At what pressure does the mean nearest-neighbour distance of CdPbAs2 (P-4m2) come to 2.650 Å, within 0.006 Å? Calculations with PBE in VASP provide the answer. I could run the calculations only at the following settings: 0, 2, 4 and 8 GPa.

I began at 0 GPa, which gave 2.700 Å. The last result was too high, and because pressure usually brings the atoms closer together, the following run used 4 GPa. It returned 2.629 Å.

A straight line through the last two runs reaches the target at about 2.8 GPa. The nearest available setting is 2 GPa, and it gave 2.661 Å. The search ended without a match. The target of 2.650 Å falls between the results for the neighbouring settings 2 GPa and 4 GPa, but both lie outside the tolerance. I report 2 GPa as the closest, at 2.661 Å, and linear interpolation places the target near 2.7 GPa.